### Searching crystals of space group R3 for a given minimum direct gap

The question now is which of 9 crystals of space group R3 has a minimum direct gap of 1.7 eV, to within 0.2 eV. I calculate the minimum direct gap with SCAN in VASP, one candidate at a time.

Earlier calculations give me the volume per atom for each candidate, as follows.

```
candidate,volume per atom (Å³)
Si13C,18.22
YAlIn2O6,11.97
MgHfZnSnO6,11.22
LiTaNbHO6,9.71
Si13Ge,20.16
LuAl3O6,9.45
ScAlBi2O6,12.29
LiTaNbAgO6,11.62
YAl3O6,9.54
```

Earlier results tell me that, for crystals of space group R3, the minimum direct gap mostly goes down when the volume per atom goes up. This guides which candidate I try next.

Starting with LuAl3O6, I get 6.0 eV. Since the value lies above the target, I choose a crystal with a larger volume per atom. This is Si13Ge (20.16 Å³), which gives 1.7 eV. That meets the target 1.7 eV within the tolerance, so the search ends with this crystal.